**Which shear strain between [1-100] and [11-20] gives Al5InAs6 (P3m1) the wanted minimum direct gap**

Runs with HSE06@PBE in GPAW determine at which shear strain between [1-100] and [11-20] the minimum direct gap of Al5InAs6 (P3m1) equals 1.679 eV, within 0.008 eV. A relaxation with PBEsol precedes these calculations and supplies the crystal structures. Only the settings 0, +1.2, +2.4 and +3.6 % are available for runs.

A first run at 0 % returns 1.841 eV. The first run uses a setting at the end of the available range and gives a value that is too high. Only settings on one side remain, so the next run uses +2.4 %, which gives 1.737 eV. A straight line through the last two runs reaches the target at about +3.7 %. The nearest available setting is +3.6 %, which gives 1.677 eV. This value falls within the tolerance, and the search concludes.